At which biaxial strain in the (0001) plane does the minimum direct gap of NaInSe2 (R-3m) reach 0.91 eV, within 0.02 eV? Calculations with PBEsol in GPAW can answer this. Runs were possible at a fixed set of settings only. These were 0, +1.2, +2.4 and +3.6 %.

At 0 %, the calculation gives 1.24 eV.
The first run sat at one end of the range of settings, and its value was too high. That leaves only settings on one side. The next run uses +2.4 %. It gives 1.13 eV.
The change helped but fell short. A run further along, at +3.6 %, gives 0.91 eV.
This is close enough to the target of 0.91 eV. The search stops after three runs.

Below is a list of every run, from first to last.

```
strain (%)  minimum direct gap (eV)
0                              1.24
2.4                            1.13
3.6                            0.91
```